To find which of 15 crystals that contain aluminium reaches a volume per atom of 26.1 Å³ (within 0.6 Å³), I ran PBE in VASP 6.6.1 on one candidate after another. These are the candidates and their mean atomic mass, which I already had.

| candidate | mean atomic mass (u) |
|---|---|
| BaAl2SiPb (P3m1) | 85 |
| SrCaAl7Ge (P4mm) | 39 |
| Al5As4P (I-4m2) | 47 |
| Al3Ni2Cu2 (C2/m) | 46 |
| LuAl10Fe2 (Cmcm) | 43 |
| LaCr2Al8Tl2 (Cmcm) | 67 |
| Al5InAs6 (Cm) | 58 |
| ScAlNi (Amm2) | 44 |
| Al3InSb4 (Pm) | 85 |
| NbAlO4 (Imm2) | 31 |
| Al5In3As2P6 (C2) | 51 |
| Al3In3SbAs3P2 (P31m) | 69 |
| AlTlH4 (P4/mmm) | 39 |
| Mg14AlCd (P-6m2) | 30 |
| Al2O3 (Pna2_1) | 20 |

For crystals that contain aluminium, earlier results show that those with a higher mean atomic mass mostly have a larger volume per atom, so I used that to guide the choice.

1. I started with Al2O3, which gives 9.3 Å³.
2. That is too low. The next candidate has a higher mean atomic mass. It is Al3In3SbAs3P2, at 69 u, and it gives 26.4 Å³.

So this is the crystal I was looking for.